Search among crystals that contain silicon for a crystal with a given band gap

To find a band gap of 1.58 eV within 0.07 eV among 10 crystals that contain silicon, candidates are calculated one at a time with PBE+D3 in PySCF. The structures had been relaxed with PBE before these calculations. Known values of mean atomic mass for the candidates are given below.

```
candidate   structure  mean atomic mass (u)
Si3N4           Fd-3m                 20.04
Si5GeN8          R-3m                 23.22
Si2GeN4          Imma                 26.40
Si3SnO8          Immm                 27.58
Ge2SiN4        spinel                 32.77
GeSiC2          P-4m2                 31.18
Si3N4            P31c                 20.04
K2Si2Pb2O7        P-3                 50.83
SiSe2           I-42d                 62.01
SiS2            I-42d                 30.74
```

Since earlier results for crystals that contain silicon show that a higher mean atomic mass mostly goes with a smaller band gap, the choice follows this trend. We start with Si5GeN8, whose band gap comes out as 2.38 eV. This is too high, so a crystal with a higher mean atomic mass follows: Ge2SiN4 (32.77 u), which gives 1.61 eV. This result is within tolerance of the target, so this is the crystal sought.